What biaxial strain in the (001) plane gives Ge (diamond) a Young's modulus of 119.41 GPa, within 0.50 GPa? PBEsol calculations in Quantum ESPRESSO 7.5 provide the answer. The choice is limited to -1.5, -0.75, 0, +0.75 and +1.5 %, since runs are possible only there.

The first run, at 0 %, gives 116.86 GPa.
This is too low, and one run does not show which way to go, so a second run follows at +1.5 %. It gives 111.61 GPa.
A straight line through the last two runs reaches the target at about −0.73 %. The nearest available setting, −0.75 %, gives 119.20 GPa.
This is within the tolerance, so the search ends after three runs.

All runs described above are collected here in order.

| strain (%) | Young's modulus (GPa) |
|---|---|
| 0 | 116.86 |
| 1.5 | 111.61 |
| −0.75 | 119.20 |